At what pressure does the minimum direct gap of HfSnO4 (P-4m2) reach 2.49 eV, within 0.02 eV? Calculations with PBEsol in ABINIT 10.8.3 are used to answer this. Only the settings 0, 5, 10, 15 and 20 GPa may be used for the runs.

The initial run is made at 0 GPa and gives 2.02 eV. The search began at the end of the range. That first value was too low. So the remaining settings all lie on one side. Next comes 10 GPa, which gives 2.29 eV. The previous step moved towards the target without reaching it. Continuing to 15 GPa yields 2.40 eV. A straight line through the last two runs reaches the target at about 19.1 GPa. The nearest available setting, 20 GPa, gives 2.50 eV. This falls within the tolerance of the target, so the search ends.